## Finding the share of Sb replaced by As that gives GaSb (zinc blende) the wanted bulk modulus

Goal: find the share of Sb replaced by As at which GaSb (zinc blende) has a bulk modulus of 64.0 GPa, give or take 1.0 GPa. Method: LDA in VASP. The settings we could run are 0, 25, 50, 75 and 100 %. Nothing in between was computed.

Starting point 25 %, result 59.1 GPa. The value is below the target, but one run says nothing about the slope. A second run at 0 % gives 55.1 GPa.

A linear estimate gives about 56 %. The closest available setting is 50 %, with 63.6 GPa. This one is inside the tolerance, and the search ends with three runs.